We run VASP 6.6.1 with PBEsol on NbCo2 (cubic Laves) and change the biaxial strain in the (111) plane until the density lands on 9.58 g/cm³, within 0.01 g/cm³. We can only run calculations at -1, -0.5, 0, +0.5 and +1 %, so those are the settings we have to work with.

We start at +1 % and get 9.46 g/cm³. Right now we are too low. Here the physics helps: stretching a crystal usually lowers its density. That points us to +0.5 %, which gives 9.52 g/cm³.

The linear estimate from the last two runs puts the target at about 0.00 %. So we go to 0 %, the nearest setting we have, which gives 9.58 g/cm³. We are within the tolerance now, so we can stop. In total it takes three runs.